Among 10 crystals of space group I4/mcm, we want one whose effective electron mass comes to 0.286 mₑ, within 0.010 mₑ. Calculations run one candidate at a time with r2SCAN in GPAW.

From earlier calculations, the band gap is already known for every candidate:

| candidate | band gap (eV) |
|---|---|
| KInTe2 | 1.36 |
| CsHF2 | 7.32 |
| KHF2 | 8.03 |
| AlTlTe2 | 0.91 |
| SrHfO3 | 4.66 |
| AlGaTe2 | 0.57 |
| SrPbO3 | 0.44 |
| Cs3MgBr5 | 4.57 |
| Cs3ZnBr5 | 4.38 |
| AlGaS2 | 0.38 |

Past results for crystals of space group I4/mcm point the way: a larger band gap has mostly come with a larger effective electron mass, and the choice follows from that.

1. The search begins with KHF2. Its effective electron mass is 0.573 mₑ.
2. The value lies above the target, and KInTe2, whose band gap of 1.36 eV is smaller, is tried next. The result is 0.304 mₑ.
3. Drawing a straight line through the last two points, the target should sit at a band gap near 0.91 eV. The closest remaining candidate is AlTlTe2 at 0.91 eV, which gives 0.381 mₑ.
4. This time the rule of thumb did not hold: AlTlTe2 took us further from the target. So the band gap is not all that matters here. The search goes on. Being too high, this points towards a smaller band gap. The candidate AlGaS2, with a band gap of 0.38 eV, gives 0.289 mₑ.

This crystal meets the requirement, which finishes the search after four runs.